We searched 11 crystals of two elements for a Fermi velocity of 8.2 ×10⁵ m/s within 0.3 ×10⁵ m/s, running r2SCAN+D3(BJ) in VASP 6.6.1 on one candidate at a time. The structures had been relaxed beforehand with PBE+D3(BJ). The mean atomic mass was already known for each candidate and is listed below.

| candidate | structure | mean atomic mass (u) |
|---|---|---|
| CuCl2 | P4/mmm | 44.82 |
| Ca2N | R-3m | 31.39 |
| Zn2N | R-3m | 48.26 |
| BiSe | zinc blende | 143.98 |
| GaTe | rock salt | 98.66 |
| Sr2N | R-3m | 63.08 |
| CuCl2 | fluorite | 44.82 |
| BiI | rock salt | 167.94 |
| BiI | P6_3/mmc | 167.94 |
| InS | P6_3/mmc | 73.44 |
| GaSe | rock salt | 74.35 |

For crystals of two elements, a higher mean atomic mass had mostly come with a higher Fermi velocity in earlier results, so the search followed that trend. We started with CuCl2 (P4/mmm), which gave 4.7 ×10⁵ m/s. This was too low, so the next candidate had a higher mean atomic mass: GaSe, at 74.35 u. It gave 10.1 ×10⁵ m/s. The linear estimate pointed to a mean atomic mass of about 63.96 u. Among the remaining candidates, Sr2N was nearest with 63.08 u, and it gave 4.9 ×10⁵ m/s. Following a straight line through the last two points to a mean atomic mass of about 70.23 u, we chose InS (P6_3/mmc) (73.44 u). The result was 5.9 ×10⁵ m/s. The search closed after four runs without a result. Judged by the values obtained and the rule guiding the search, the mean atomic mass sought lay between 73.44 u and 74.35 u. None of the candidates not yet computed fell within those limits. The closest value was 10.1 ×10⁵ m/s, for GaSe.